**The biaxial strain in the (100) plane at which K2GeSnCl6 (Pm) attains a prescribed minimum direct gap**

This search seeks the biaxial strain in the (100) plane for which the minimum direct gap of K2GeSnCl6 (Pm) equals 3.56 eV within 0.01 eV. All runs are LAK calculations in VASP. Only the settings -1.5, -0.75, 0, +0.75 and +1.5 % are available for calculation.

A first calculation at 0 % gives 3.50 eV. The result is below the target. A second run at -0.75 % is needed to find the direction. It gives 3.53 eV. A straight line through the last two runs reaches the target at about -1.50 %. The nearest available setting is -1.5 %, which gives 3.56 eV. This result matches the target of 3.56 eV within the tolerance. The search ends here, after three runs.